# Finding the share of As replaced by P that gives InAs (zinc blende) a chosen lattice parameter a

We want to know at which share of As replaced by P the lattice parameter a of InAs (zinc blende) reaches 5.93 Å, within 0.01 Å. We answer this with revPBE+D3(BJ) calculations in SIESTA. Runs are available at 0, 25, 50, 75 and 100 % and at no other settings.

At 25 %, the starting point, the calculation yields 6.06 Å. That is above the target. To learn which way to go we need a second point, and at 50 % the result is 6.00 Å.

Fitting a straight line through the last two runs, we expect the target near 79 %. The closest setting available is 75 %, and there the result is 5.95 Å. Since the last step helped but did not go far enough, we move on in the same direction to 100 %. The result is 5.89 Å. The target of 5.93 Å is bracketed by the results of the adjacent settings 75 % and 100 %, and neither result lies within the tolerance. This ends the search without a match. The best available is 75 %, with 5.95 Å, while a straight line between the two results gives about 83 % as the setting that would reach the target.